Of 11 crystals with the cubic perovskite structure, we looked for one with a band gap of 1.2 eV to within 0.1 eV, calculating the band gap with G0W0@PBEsol in VASP for one candidate at a time. Structural relaxation had been done separately, with PBE.

Each candidate's mean atomic mass, known beforehand, is listed here.

| candidate | mean atomic mass (u) |
|---|---|
| SrZrO3 | 45.4 |
| SrHfO3 | 62.8 |
| BaZrO3 | 55.3 |
| RbSnBr3 | 88.8 |
| SnPbO3 | 74.8 |
| KTaO3 | 53.6 |
| CaSnO3 | 41.4 |
| PbTiO3 | 60.6 |
| CsPbBr3 | 116.0 |
| RbSnCl3 | 62.1 |
| CaZrO3 | 35.9 |

The choice was guided by earlier results for crystals with the cubic perovskite structure: a higher mean atomic mass mostly went with a smaller band gap. The search began with SnPbO3, at 2.1 eV. The value exceeded the target, so we moved to a higher mean atomic mass and took RbSnBr3 (88.8 u), which gave 1.2 eV. That matched the target of 1.2 eV, so the search stopped after two runs.